To find a density of states near the Fermi level of 0.17 states/eV per atom, within 0.03 states/eV per atom, among 12 crystals that contain rhenium, I ran r2SCAN calculations in GPAW 26.7.0 for one candidate after another. Each candidate's mean atomic mass, which was available beforehand, is given below.

```
candidate         mean atomic mass (u)
AgRe (CsCl type)                147.04
TiRe7 (P2/m)                    168.92
ZrNbRe2 (C2/m)                  139.14
AlRe2B2 (Cmmm)                   84.20
Cr3Re7 (P3m1)                   145.95
AlRe3 (Cmcm)                    146.40
ReMo3 (P4/mmm)                  118.52
ReW (CsCl type)                 185.03
TaReW (Amm2)                    183.67
ReMoO6 (P4/mmm)                  47.27
ReB2 (P6_3/mmc)                  69.28
ReB (Cmcm)                       98.51
```

As a guide, earlier results for crystals that contain rhenium suggest that a higher mean atomic mass usually goes with a higher density of states near the Fermi level, and candidates are chosen on that basis.

For the first candidate, ReB, the density of states near the Fermi level comes out as 0.44 states/eV per atom.

That is too high, so the next candidate should have a lower mean atomic mass: ReMoO6, at 47.27 u. It gave 0.16 states/eV per atom.

ReMoO6 meets the target with 0.16 states/eV per atom, after two runs.